The task is to find the biaxial strain in the (0001) plane at which LiI (wurtzite) has a volume per atom of 31.083 Å³, within 0.040 Å³. The calculations use PBEsol in VASP. Runs are possible only at -2.25, -1.5, -0.75 and 0 %.

The search begins at 0 %, which gives 31.797 Å³. So far the value is too high. It is known that stretching a crystal usually gives it more volume. This points to -1.5 % as the next setting. The result is 31.315 Å³. Joined by a straight line, the last two runs reach the target at about -2.22 %. So the next run is at -2.25 %, the nearest setting available. It gives 31.068 Å³. This matches the target of 31.083 Å³ within the tolerance. The search stops here.